The task is to find the thickness of a film with (110) faces at which AgPS3 (C2/m) has a mean nearest-neighbour distance of 2.1443 Å, allowing a deviation of 0.0010 Å. To do so, we perform calculations with MACE-MPA-0 in MACE. The calculations can be carried out only at the following settings: 5.7, 11.3, 17 and 22.6 Å.

We begin at 11.3 Å and obtain 2.1353 Å. So far the result is too low. To find out which direction raises it, we try 17 Å and obtain 2.1437 Å. The result meets the target of 2.1443 Å within the tolerance, and no further runs are needed.